The aim was to find the share of Ti replaced by Hf at which the lattice parameter c of Ti3NbO8 (C2/m) came to 4.85 Å, within 0.01 Å. The runs used PBE in SIESTA 5.4.2. Only a fixed set of settings was available for the simulations: 0, 33.3, 66.7 and 100 %.

The first run, at 66.7 %, gave 4.81 Å.

Since the result fell short and a single run said nothing about the direction, 100 % was tried next. It gave 4.85 Å.

With that, the target of 4.85 Å was met, and the search stopped.